Tuning the volume per atom of AgTe3 (Im-3m) by share of Te replaced by Se

We searched for the share of Te replaced by Se that brought the volume per atom of AgTe3 (Im-3m) to 27.211 Å³, to within 0.300 Å³, using revPBE+D3(BJ) calculations in CP2K. Only a fixed set of settings was available for the simulations: 0, 33.3, 66.7 and 100 %.

The initial run was made at 33.3 % and gave 24.872 Å³. Since the result fell short and a single run said nothing about the direction, 100 % was tried next. It gave 20.296 Å³. That step went the wrong way, so the next run was at 0 %, on the other side. It gave 27.294 Å³. This matched 27.211 Å³ closely enough, and the search was complete.